Among 11 crystals of space group Pmm2, I looked for one with a minimum direct gap of 3.5 eV within 0.1 eV, calculating the minimum direct gap with PBEsol in VASP 6.6.1 for one candidate at a time. Earlier calculations provide the mean nearest-neighbour distance for each of the candidates. These values are collected in the table below.

| candidate | mean nearest-neighbour distance (Å) |
|---|---|
| AlIn3As2P2 | 2.491 |
| Zn3HgTe3S | 2.502 |
| Ba2LaTaO6 | 2.132 |
| CsLiTa2O6 | 1.979 |
| Al4In4Sb5As3 | 2.625 |
| KTi2AlO6 | 1.855 |
| Al2In2P3N | 2.205 |
| Ta2O5 | 1.934 |
| Zr3HfS8 | 2.528 |
| Na2MgGeO4 | 2.023 |
| NbPb2BiO6 | 2.078 |

I chose candidates using a trend seen in earlier results for crystals of space group Pmm2: those with a larger mean nearest-neighbour distance mostly have a smaller minimum direct gap. The search opened with Ta2O5, which yielded 2.6 eV. That is too low. Moving to a smaller mean nearest-neighbour distance, I calculated KTi2AlO6, whose mean nearest-neighbour distance is 1.855 Å, and found 3.5 eV. This matches the target of 3.5 eV within the tolerance, so the search ended here after two runs.